The task was to find which of 11 crystals that contain gallium had a minimum optical phonon frequency of 98.2 cm⁻¹, within 3.0 cm⁻¹. The minimum optical phonon frequency was calculated with PET-OMat-S in UPET 0.3.1 for one candidate at a time. For each candidate, the volume per atom was available from previous calculations. These values are listed here.

<table>
<tr><th>candidate</th><th>volume per atom (Å³)</th></tr>
<tr><td>AlGaCu2Se4 (I-4)</td><td>22.40</td></tr>
<tr><td>AlGa2Sb2P (I-4m2)</td><td>26.88</td></tr>
<tr><td>GaCuW2O8 (P2)</td><td>11.25</td></tr>
<tr><td>Ga2SbAs (P3m1)</td><td>26.92</td></tr>
<tr><td>GaIn2As3 (I-4m2)</td><td>27.66</td></tr>
<tr><td>LuGaAsP (Pmm2)</td><td>26.59</td></tr>
<tr><td>GaB4P5 (Cm)</td><td>13.25</td></tr>
<tr><td>Ga2CS (R3m)</td><td>16.45</td></tr>
<tr><td>GaCoAgAu (P4mm)</td><td>15.25</td></tr>
<tr><td>Ti6AlGaC2 (P4/mmm)</td><td>14.51</td></tr>
<tr><td>Al2GaIn2P5 (Cm)</td><td>22.90</td></tr>
</table>

We used a trend seen in earlier results for crystals that contain gallium: a larger volume per atom mostly went with a lower minimum optical phonon frequency.

The calculation for the first candidate, AlGa2Sb2P, gave 58.2 cm⁻¹. The value fell short of the target, so the search turned to a crystal with a smaller volume per atom, Ga2CS at 16.45 Å³. The result was 97.2 cm⁻¹. This was the crystal in question, found after two runs.